## Finding a match in density among crystals of space group P6/mmm

Here's a search through 12 crystals of space group P6/mmm for a density of 21.1 g/cm³ (tolerance 0.5 g/cm³). Each density is an LDA calculation in the unnamed code, done one candidate at a time.

Here are the candidates with their known mean atomic mass:

| candidate | mean atomic mass (u) |
|---|---|
| P | 30.97 |
| TaN | 97.48 |
| Nb | 92.91 |
| Sc | 44.96 |
| ScCo3B2 | 40.56 |
| NbAu2 | 162.28 |
| RhPb | 155.06 |
| Li2Pt | 69.65 |
| Re | 186.21 |
| In2Bi | 146.21 |
| Ag2Br | 98.55 |
| Li2Pd | 40.10 |

Looking at earlier results for crystals of space group P6/mmm, those with a higher mean atomic mass tend to have a higher density. I used that to pick candidates.

1. The first candidate is Nb, and its density comes out at 8.8 g/cm³.
2. Too low means going to a higher mean atomic mass. For Re (mean atomic mass 186.21 u) the result is 21.2 g/cm³.

It's within the tolerance, so this is the one. Total: two runs.